Which of 10 films with (0001) faces has a work function of 3.3 eV, within a tolerance of 0.1 eV? To answer this, the work function of individual candidates is calculated in turn with PBEsol in VASP. The following table lists the mean nearest-neighbour distance of the candidates, taken from earlier calculations.

| candidate | crystal structure | film | mean nearest-neighbour distance (Å) |
|---|---|---|---|
| Co3Mo(0001) | P6_3/mmc | 6.0 Å | 2.441 |
| Li(0001) | R-3m | 22.3 Å | 3.009 |
| Rh3Si2(0001) | P-3m1 | 15.1 Å | 2.392 |
| Li3Ag(0001) | P6_3/mmc | 9.3 Å | 2.731 |
| Ti6InPb(0001) | – | 10 Å, In at the surface | 2.785 |
| Zr2Ta3(0001) | R-3m | 14.6 Å | 2.762 |
| La(0001) | P6_3/mmc | 5.9 Å | 3.469 |
| Ni3S2(0001) | R32 | 9.3 Å | 2.191 |
| CoNi2(0001) | CdI2 type | 12.0 Å | 2.426 |
| LiMgCd6(0001) | – | 10 Å, Li at the surface | 3.056 |

As earlier results for films with (0001) faces show, those with a larger mean nearest-neighbour distance mostly have a smaller work function, and this relationship informs the order in which candidates are examined.

Starting with Ni3S2(0001), the calculated work function is 5.3 eV.

To lower the result, a candidate with a larger mean nearest-neighbour distance is selected, namely LiMgCd6(0001) (3.056 Å). It yields 4.1 eV.

The result is above the target, which points to a crystal with a larger mean nearest-neighbour distance. For La(0001), with a mean nearest-neighbour distance of 3.469 Å, the value obtained is 3.4 eV.

This crystal is therefore the one that was sought, and the search ends after three runs.